The task is to find the isotropic strain at which BaTiO3 (cubic perovskite) has a band gap of 1.92 eV, to within 0.01 eV. Calculations with PBEsol, run in the unnamed code, are used for this. For this question, the available settings are -3, -2.4, -1.8, -0.6 and 0 % only.

The first run, at 0 %, gives 1.82 eV.

An extreme setting was used first, and the value it produced is below the target. Because no setting lies further out, the search proceeds inward to -0.6 %, which gives 1.85 eV.

A linear estimate gives about -2.00 %. The next run uses the nearest available setting, -1.8 %, and yields 1.92 eV.

This is within the tolerance, so the search ends.